**Search over pressure for a target density in CoSi2 (fluorite)**

Search log for CoSi2 (fluorite): which pressure gives a density of 5.27 g/cm³, with a tolerance of 0.02 g/cm³? Each point is an LAK calculation in VASP. Runs can be done at 0, 5, 10 and 15 GPa only.

First run at 5 GPa: 5.14 g/cm³. Result too low at this point. It is known that pressure raises the density. Following that, 15 GPa was tried and gave 5.37 g/cm³. Fitting a straight line to the last pair of runs points to about 10.7 GPa. At 10 GPa, the nearest setting on offer, the result is 5.26 g/cm³. Close enough to 5.27 g/cm³. Done after three runs.